**Dependence of the density of TiSiTe2 (Pmm2) on pressure, with a search for a set value**

The aim is to find the pressure that brings the density of TiSiTe2 (Pmm2) to 5.81 g/cm³ within 0.03 g/cm³, using rev-vdW-DF2 calculations performed in VASP 6.6.1. The available runs are restricted to the settings 0, 1.5, 3 and 4.5 GPa.

The initial run is made at 0 GPa and gives 5.51 g/cm³.

It is known that pressure raises the density. With the present value too low, the appropriate next setting is 3 GPa, and it gives 5.90 g/cm³.

Because the target falls between the results for 0 GPa and 3 GPa, the calculation is repeated at 1.5 GPa, between them, giving 5.73 g/cm³.

The results for 1.5 GPa and 3 GPa enclose the target of 5.81 g/cm³, but both miss it by more than the tolerance, and no other setting lies between them. The best available result is 5.73 g/cm³, for 1.5 GPa. A linear estimate puts the target at about 2.2 GPa.